Question: at what share of Zn replaced by Mg is the volume per atom of ZnS (wurtzite) equal to 20.78 Å³, within 0.20 Å³? Method: PBEsol calculations with VASP. Only the settings 0, 16.7, 50, 83.3 and 100 % are available for runs.

A first run at 100 % gives 22.51 Å³. The first result, taken at an end of the range, was too high. That leaves settings on one side only, so we go on with 50 %, which yields 20.86 Å³. That is close enough to the target of 20.78 Å³, and we are done after two runs.